## Determination of the strain along [100] under uniaxial stress at which Al5InAs3P3 (P1) attains a specified mean nearest-neighbour distance

The mean nearest-neighbour distance of Al5InAs3P3 (P1) is to be brought to 2.4040 Å, within 0.0004 Å, by adjusting the strain along [100] under uniaxial stress. Each run is a SevenNet-0+D3(BJ) calculation in SevenNet 0.13.0. The settings open to calculation are restricted to 0, +1.2, +2.4 and +3.6 %.

At 0 %, the starting point, the result is 2.3950 Å. The last value was too low, and stretching a crystal usually moves its atoms apart. Accordingly, +2.4 % is tried next and yields 2.4019 Å.

From the last two runs, a linear estimate puts the target at about +3.1 %. At +3.6 %, the nearest setting to this, the result is 2.4039 Å. The setting +3.6 % gives 2.4039 Å, which meets the target. In all, three runs were needed.